Biaxial strain in the (11-20) plane at which Fe3N (P6_322) attains the wanted maximum atomic spin moment

The biaxial strain in the (11-20) plane at which the maximum atomic spin moment of Fe3N (P6_322) reaches 2.01 μB within 0.01 μB is sought. It is determined by PBEsol calculations with VASP 6.6.1. The settings available for runs are limited to -2, -1, 0, +1 and +2 %.

Starting at -1 %, the result is 1.95 μB.

Since the result is too low and one run does not show the direction, +1 % is tried next. The result is 2.01 μB. This is within the tolerance, and the search ends.